The target is a mean nearest-neighbour distance of 2.5220 Å for Re (hcp), within 0.0040 Å. The setting to vary is the thickness of a film with (11-20) faces. Each run uses MACE-MPA-0 in MACE. We can run the calculation at 5.5, 6.9, 8.3 and 9.7 Å only.

First run: 5.5 Å. Result: 2.4986 Å. The first run sat at an end of the range. Its value was too low. So only the settings on one side are left. We try 6.9 Å next and get 2.5229 Å. That is close enough. The search took two runs.